Finding a crystal with a given band gap among crystals of space group C2/m that contain nitrogen

This study searches among 16 crystals of space group C2/m that contain nitrogen for one with a band gap of 3.140 eV, to within 0.100 eV, calculating candidates one by one with PBEsol in GPAW. The crystal structures used here had been relaxed beforehand with PBE. Each candidate's mean atomic mass, which is already available, is given in the table below.

\begin{tabular}{lr}
\hline
candidate & mean atomic mass (u) \\
\hline
Zr4HfNb2N7 & 59.09 \\
Al5InN6 & 27.81 \\
Sc2InN3 & 41.13 \\
ScAl2In2N5 & 39.86 \\
ZrTi5N6 & 34.55 \\
Zr4HfTa2N7 & 71.67 \\
Y3InN4 & 54.70 \\
Al3InN4 & 31.47 \\
Y2ScAl2N5 & 34.68 \\
HfTi2N3 & 52.71 \\
Sc5ZrN6 & 33.34 \\
AlIn2Sb2N & 85.69 \\
Sc5InN6 & 35.30 \\
Sc3AlGa2N6 & 32.11 \\
Sr2InSbN4 & 58.48 \\
Ta4Nb2N3 & 105.74 \\
\hline
\end{tabular}

In earlier results for crystals of space group C2/m that contain nitrogen, candidates with a higher mean atomic mass have mostly had a smaller band gap. This is used here to narrow the choice. We begin with Ta4Nb2N3, for which the calculation gives 0.000 eV. The result lies below the target, so the next choice is ScAl2In2N5, with a lower mean atomic mass of 39.86 u. This gives 1.743 eV. As the result falls short of the target, we turn to a crystal with a lower mean atomic mass, namely Al5InN6 (27.81 u), which yields 3.209 eV. Its result matches the target of 3.140 eV within the tolerance, so the search stops after three runs with this crystal.